The task: find the share of Sn replaced by Al at which the volume per atom of V3Sn (Pm-3n) comes to 14.72 Å³, within 0.07 Å³. The runs use SevenNet-l3i5 in SevenNet. Each run must use one of the listed settings. These are 0, 25, 50, 75 and 100 %.

We start at 0 %. The result is 15.29 Å³. The first run used the setting at one end of the range. Its result was too high. Only settings on one side remain, so 25 % comes next. It gives 14.98 Å³.

By a straight line through the last two points, the target lies at about 46 %. The run at 50 %, the nearest setting, gives 14.67 Å³. This is close enough to 14.72 Å³. The answer is 50 %, with 14.67 Å³, after three runs.

Here are the runs, in the order in which they were carried out.

| share replaced (%) | volume per atom (Å³) |
|---|---|
| 0 | 15.29 |
| 25 | 14.98 |
| 50 | 14.67 |